## Picking out a crystal of wanted substitution energy from rubidium-doped crystals

Using the unnamed code with r2SCAN, we calculate the substitution energy of 11 rubidium-doped crystals one at a time, until one reaches 5.88 eV within 0.20 eV. Below, each candidate is listed with its distance to the site's neighbours from earlier calculations.

```
candidate  crystal structure                      defect  mean distance to neighbours (Å)
Ba2MgAs2              Cmc2_1  Rb-doped, cell of 30 atoms                             3.43
BaO                NiAs type  Rb-doped, cell of 36 atoms                             2.92
Sr3V2O8                 R-3m  Rb-doped, cell of 52 atoms                             2.77
K2Na3Br5              I4/mmm  Rb-doped, cell of 50 atoms                             3.28
K2AuBr4               P4/mmm  Rb-doped, cell of 28 atoms                             3.49
Ba2SrSi6                 P-1  Rb-doped, cell of 36 atoms                             3.72
CsAgF3                I4/mcm  Rb-doped, cell of 30 atoms                             3.09
BaPtSi3                 I4mm  Rb-doped, cell of 25 atoms                             3.37
BaWO4                 I4_1/a  Rb-doped, cell of 24 atoms                             2.86
BaY2O4                spinel  Rb-doped, cell of 56 atoms                             2.61
Cs2LiYCl6              Fm-3m  Rb-doped, cell of 40 atoms                             3.68
```

Guiding the search is a trend seen earlier in rubidium-doped crystals, whose members with a larger distance to the site's neighbours mostly show a lower substitution energy.

A first run on Rb-doped Cs2LiYCl6 yields 0.22 eV.

Since the result falls short, the next pick has a smaller distance to the site's neighbours: Rb-doped BaWO4 at 2.86 Å, yielding 5.95 eV.

The search is therefore over: this crystal meets 5.88 eV.